We look for the biaxial strain in the (001) plane that brings the effective hole mass of Li2CdSnS4 (Pmn2_1) to 0.581 mₑ within 0.004 mₑ, using rev-vdW-DF2 in CP2K 2026.2. Before these calculations, PBEsol relaxes the crystal structures. The set of possible settings consists of 0, +1.2, +2.4 and +3.6 % and nothing in between.

We begin with +1.2 %. The result is 0.597 mₑ. Since the value is too high and the direction unknown, we add a run at +2.4 %. It returns 0.580 mₑ.

The result meets the target 0.581 mₑ within the tolerance, and we stop here after two runs. If we interpolate between the runs, the value reaches exactly 0.581 mₑ at about +2.33 %.